Picking one of the films that contain gallium by its band gap

The task was to find a crystal with a band gap of 2.13 eV, within 0.09 eV, among 14 films that contain gallium. Calculations used r2SCAN in the unnamed code, one crystal after another.

The table shows the mean nearest-neighbour distance of the candidates, as found in earlier calculations.

| candidate | crystal structure | film | mean nearest-neighbour distance (Å) |
|---|---|---|---|
| La2GaCo2Si(100) | – | 8 Å, Ga at the surface | 2.456 |
| GaInAsP(010) | Cm | 10.3 Å | 2.429 |
| SrAlGaS4(101) | P4/nbm | 9.2 Å | 2.313 |
| Al2GaP3(11-20) | P3m1 | 7.7 Å | 2.330 |
| Ga2AsP(11-20) | R3m | 9.8 Å | 2.364 |
| ScAl2GaP4(110) | P4/mmm | 7.7 Å | 2.480 |
| Al2Ga2GeO8(001) | C2/m | 15.2 Å | 1.818 |
| Al4GaSb5(100) | Imm2 | 8.7 Å | 2.651 |
| Ga2InP3(10-10) | P6_3mc | 3.4 Å | 2.319 |
| Ga3InSb2As2(11-20) | P3m1 | 10.7 Å | 2.527 |
| AlGa4As5(11-20) | R3m | 6.0 Å | 2.438 |
| Ga4SbAsP2(11-20) | R3m | 8.1 Å | 2.388 |
| GaIn2P3(11-20) | P3m1 | 4.1 Å | 2.390 |
| GaIn(110) | CsCl type | 7.5 Å | 3.047 |

Among films that contain gallium, a larger mean nearest-neighbour distance had mostly gone with a smaller band gap in earlier results. We used this to choose.

First came GaIn(110). Its band gap was 0.00 eV. This was too low. We picked La2GaCo2Si(100), with a smaller mean nearest-neighbour distance of 2.456 Å. The result was 0.00 eV. The value fell short, so we moved to a smaller mean nearest-neighbour distance. Al2Ga2GeO8(001), at 1.818 Å, gave 2.15 eV. That was within the tolerance, so this crystal was the one sought. No more crystals were tried.